Calculations with PBE in the unnamed plane-wave code are used to find the biaxial strain in the (100) plane at which the volume per atom of Ti3NbO8 (P2/m) matches 10.716 Å³, with a tolerance of 0.030 Å³. Runs were possible at -3, -1.5, 0, +1.5 and +3 % only, and the discussion below is confined to these settings.

The search begins at 0 %, where the result is 10.999 Å³. At -1.5 %, the calculation gives 10.864 Å³. This setting was selected because the preceding value was too high and because stretching a crystal usually gives it more volume.

From the last two runs, a linear estimate gives about -3.1 %. Of the available settings, -3 % lies closest, and it yields 10.713 Å³. As this value is within the tolerance of the target, the search is concluded, having required three runs in total.